We look for the pressure that brings the mean nearest-neighbour distance of LiZnPS4 (I-4) to 2.1423 Å (tolerance 0.0009 Å), calculating with PET-OMat-S in UPET. Calculations can be done at 0, 0.5, 1 and 2 GPa and at no other setting.

We start at 0 GPa and get 2.1612 Å. We are too high at the moment. Since pressure usually brings the atoms closer together, 1 GPa is the sensible next step. It comes out at 2.1510 Å. A straight line through the last two runs reaches the target at about 1.85 GPa. The nearest available setting is 2 GPa, which gives 2.1423 Å. Good enough. The search is finished.

All runs described above, in the order they were made:

```
pressure (GPa)  mean nearest-neighbour distance (Å)
0                                            2.1612
1                                            2.1510
2                                            2.1423
```